At which share of Si replaced by Ge does the refractive index of Si3N4 (P6_3/m) come to 2.132, within 0.010? We answer this with PBE calculations in the unnamed plane-wave code. Runs are available at 0, 33.3, 50, 83.3 and 100 % and at no other setting.

The first run, at 100 %, gives 2.293. The opening run at the edge of the range returns a value above the target. That leaves settings on one side only, and 50 % comes next, with a result of 2.171. Drawing a straight line through the last two results places the target near 34 %. We take 33.3 %, the nearest setting we can use, and obtain 2.136. The value is close enough to the target, so the search concludes after three runs.

The table that follows summarizes the runs above, ordered as we make them.

| share replaced (%) | long-wavelength refractive index |
|---|---|
| 100 | 2.293 |
| 50 | 2.171 |
| 33.3 | 2.136 |